## Crystals of space group P2_1/c: screening for a target minimum direct gap

This report follows a search among 8 crystals of space group P2_1/c. The target is a minimum direct gap of 2.219 eV within 0.080 eV, and we calculate each candidate with optB88-vdW in CP2K.

The table below lists the mean atomic mass of each candidate, which is already known.

```
candidate  mean atomic mass (u)
LiH2NO3                      10
RbAuCl4                      71
AsCl5                        42
PtI2                        150
OsSbS                       115
TiO2                         27
HfO2                         70
KAuCl4                       63
```

For crystals of space group P2_1/c, earlier results show that the minimum direct gap mostly falls as the mean atomic mass rises, with a higher mean atomic mass giving a smaller minimum direct gap. This steers the search.

The search begins with PtI2. Its minimum direct gap is 0.868 eV. We are below the target and move to a lower mean atomic mass: OsSbS, at 115 u, yields 1.137 eV. Too low. We therefore turn to RbAuCl4, whose mean atomic mass is lower at 71 u, and obtain 1.026 eV. Against the rule of thumb, RbAuCl4 takes us further from the target. The mean atomic mass is clearly not all that counts, and we go on. To bring the value up, we take TiO2, a crystal with a lower mean atomic mass of 27 u. The result is 2.261 eV. The result identifies this crystal as the one sought, which completes the search.